There are 12 crystals of space group Cm that contain oxygen to choose from, and the one wanted has a band gap of 2.1 eV, to within 0.1 eV. Its band gap is found by calculations with PBEsol in Quantum ESPRESSO 7.5, done for one candidate after another. The following table shows the formation energy of the candidates, which is known from earlier calculations.

| candidate | formation energy (eV/atom) |
|---|---|
| MgTaVO6 | −2.67 |
| ZrHfW2N4O4 | −1.76 |
| Sc2GaBiO6 | −2.51 |
| Ir2WMoO10 | −1.39 |
| TaVMoO8 | −2.37 |
| Mg3MnZnCdO6 | −1.95 |
| Mg2ZnCd5O8 | −1.47 |
| LaSb3O8 | −1.81 |
| GaBiO3 | −1.58 |
| Na4VInO6 | −1.91 |
| MgVSbO6 | −2.04 |
| Mg2SnSe2O2 | −1.37 |

For crystals of space group Cm that contain oxygen, previous calculations suggest that a higher formation energy usually goes together with a smaller value of the band gap. The search made use of this trend.

The search starts with Mg2SnSe2O2, which gives 0.2 eV. Since the result is below the target, a crystal with a lower formation energy is chosen next. This is MgVSbO6, whose formation energy is −2.04 eV/atom, and it gives 1.9 eV. The value is too low. The next choice is therefore TaVMoO8, which has a lower formation energy of −2.37 eV/atom, and its result is 1.1 eV. Here the rule of thumb fails, because the result for TaVMoO8 moved away from the target. The formation energy alone does not decide the outcome, so the search continues. Since the result is below the target, a crystal with a lower formation energy is chosen next. This is MgTaVO6, whose formation energy is −2.67 eV/atom, and it gives 2.4 eV. A straight line through the two latest results points to a formation energy near −2.60 eV/atom. The remaining candidate closest to this is Sc2GaBiO6 (−2.51 eV/atom). The calculation yields 2.1 eV. This result is close enough to the target of 2.1 eV, so the search ends with this crystal after five runs.